### Screening crystals that contain lithium for a specified longitudinal speed of sound

Exercise: which of 9 crystals that contain lithium has a longitudinal speed of sound of 5.0 km/s, within 0.2 km/s? The longitudinal speed of sound is calculated with PBEsol in GPAW 26.7.0, one candidate at a time.

For each candidate, the mean atomic mass is given:

| candidate | mean atomic mass (u) |
|---|---|
| LiPb (P4/mmm) | 107.07 |
| BaLi2S2 (P-3m1) | 43.07 |
| Li3P (Fm-3m) | 12.95 |
| LiZn2 (P6/mmm) | 45.90 |
| LiZnPTe4 (I-4) | 87.67 |
| LiAl2Rh (Heusler) | 40.95 |
| LiMg (P4/mmm) | 15.62 |
| Li2Zn2SbP (P-4m2) | 49.56 |
| LiBeSb (P4/nmm) | 45.90 |

Guide: in earlier results for crystals that contain lithium, the longitudinal speed of sound is mostly lower where the mean atomic mass is higher.

Candidate 1 is LiBeSb, which gives 4.1 km/s. The result is below the target, so we move to a lower mean atomic mass and take LiAl2Rh, at 40.95 u. Result: 6.5 km/s. Too high, so the next pick has a higher mean atomic mass: BaLi2S2, 43.07 u, giving 4.9 km/s. This is the one looked for. It agrees with 5.0 km/s within the tolerance.